## Selecting from crystals of space group Cm by band gap

Sought is the one among 14 crystals of space group Cm whose band gap equals 1.454 eV within 0.070 eV. Each candidate is calculated in turn with PBE+D3 using CP2K 2026.2.

Known values of formation energy, from earlier calculations, are collected in the table below for all candidates.

```
candidate,formation energy (eV/atom)
Hg3SeS2,-0.2022
Bi4TeSe3S2,-0.3504
AlGa2InO6,-1.9655
Si7Ge3C4,0.2109
Zn2Cd2Te3S,-0.5727
MgZnO2,-2.0083
AlGaInSb3,-0.1616
MgZnSe2,-0.9449
BiSb3S6,-0.3148
In6Sb5As,-0.1433
Zn4Se3S,-0.7799
Bi3SbTe3Se3,-0.2677
Ga2InSbAs2,-0.2575
AlGaInAs3,-0.3610
```

Earlier results for crystals of space group Cm show that those with a higher formation energy mostly have a smaller band gap. This guides the choice of candidates.

1. Starting with Hg3SeS2, the calculation gives 0.000 eV.
2. The next candidate, AlGa2InO6, has a lower formation energy (-1.9655 eV/atom), as the last result was too low. It gives 1.686 eV.
3. This is too high, so a crystal with a higher formation energy comes next: MgZnSe2, whose formation energy is -0.9449 eV/atom. It gives 1.724 eV.
4. With MgZnSe2, the result moved away from the target, so factors other than the formation energy play a part. The search goes on. The next candidate, Zn4Se3S, has a higher formation energy (-0.7799 eV/atom), as the last result was too high. It gives 1.443 eV.

That is close enough to 1.454 eV, so the search stops after four runs.